The task: find the biaxial strain in the (0001) plane that gives MoSeS (P6_3mc) a mean nearest-neighbour distance of 2.4418 Å, within 0.0008 Å. We use LDA in SIESTA. The available runs use 0, +0.75, +1.5 and +2.25 %, and nothing lies in between.

Starting at 0 %, we find 2.4373 Å. At this point the value is too low. The next run uses +1.5 %, because stretching a crystal usually moves its atoms apart, and it gives 2.4475 Å.

A linear estimate gives about +0.66 %. Since +0.75 % is the nearest available setting, we run it and get 2.4423 Å. The search ends here, since the result matches 2.4418 Å within the tolerance.